Looking for the biaxial strain in the (0001) plane that gives Ba2SrZr2SnO9 (P3m1) the wanted strain normal to the plane

At which biaxial strain in the (0001) plane does the strain normal to the plane of Ba2SrZr2SnO9 (P3m1) come to 0.9 %, give or take 0.2 %? We answer this with MACE-MPA-0 runs in MACE 0.3.16. The available settings are limited to -2, -1, +1 and +2 %, and the answer must be sought among these.

At +1 % the first run comes out at -0.7 %. The value so far is too low. Since a crystal that is stretched in a plane usually gets thinner across it, the next run uses -2 %, which gives 1.6 %. Going by a linear estimate, about -1.1 %. The nearest setting is -1 %, giving 0.8 %. That is within the tolerance, so the search stops here after three runs.